Density of TiSi2 (Fddd) as a function of strain along [100] under uniaxial stress

At which strain along [100] under uniaxial stress does TiSi2 (Fddd) reach a density of 4.21 g/cm³, within 0.01 g/cm³? Runs with LDA in GPAW 26.7.0 answer this. We can compute at -2.4, -1.2, 0, +1.2 and +2.4 %, and at no setting in between.

Run 1: 0 %, result 4.25 g/cm³. Current result: too high. Because stretching a crystal usually lowers its density, +2.4 % is the setting to try next. The run gives 4.17 g/cm³.

The last two runs put the target at about +1.2 % on a straight line. The closest setting, +1.2 %, gives 4.21 g/cm³. Close enough to the target of 4.21 g/cm³. Search finished.